## Screening crystals that contain tellurium for a target effective electron mass

Which of 8 crystals that contain tellurium has an effective electron mass of 0.22 mₑ, to within 0.01 mₑ? We calculate the effective electron mass with rev-vdW-DF2 in Quantum ESPRESSO, one candidate at a time. Below is the band gap of each candidate, taken from earlier calculations.

| candidate | band gap (eV) |
|---|---|
| ScSiTe3 (P-31m) | 0.48 |
| Mg2Sc2Te2S3 (P-3m1) | 1.53 |
| Ge2Bi2Te5 (P-3m1) | 0.56 |
| LaGe2SbTe5 (P3m1) | 0.59 |
| W4Te7S (Pm) | 0.64 |
| As4Te3S3 (Cm) | 0.37 |
| SiSbTe2S (P1) | 0.55 |
| Ge4TeSe3 (Pm) | 0.46 |

A useful guide comes from earlier results for crystals that contain tellurium. Those with a larger band gap mostly have a larger effective electron mass, so we pick candidates with this in mind.

Our first candidate, ScSiTe3, has an effective electron mass of 0.48 mₑ. Since we are above the target, we choose a crystal with a smaller band gap. As4Te3S3, at 0.37 eV, gives 0.16 mₑ. By a straight-line estimate, we want a band gap of about 0.39 eV. The remaining candidate closest to this is Ge4TeSe3, at 0.46 eV, and it gives 0.23 mₑ. The search is finished, since this crystal comes close enough to 0.22 mₑ. It took three runs.